### The density of Ba2SrIrO6 (Fm-3m) as a function of strain along [001] under uniaxial stress, with a search for a target value

Using PET-OMat-S in UPET 0.3.1, I searched for the strain along [001] under uniaxial stress that gives Ba2SrIrO6 (Fm-3m) a density of 6.712 g/cm³, within 0.009 g/cm³. I could only run the calculations at -3, -2, -1 and 0 %.

Starting at 0 %, I get 6.642 g/cm³.
The value so far is too low. Since stretching a crystal usually lowers its density, I moved to −1 %, which gave 6.686 g/cm³.
A linear estimate gives about −1.6 %. The nearest setting to that is −2 %, where the result is 6.730 g/cm³.
I could not find a setting within the tolerance. −2 % and −1 % are adjacent settings whose results bracket 6.712 g/cm³, yet both miss it. −2 % comes closest, at 6.730 g/cm³. Interpolating linearly between them puts the target at about −1.6 %.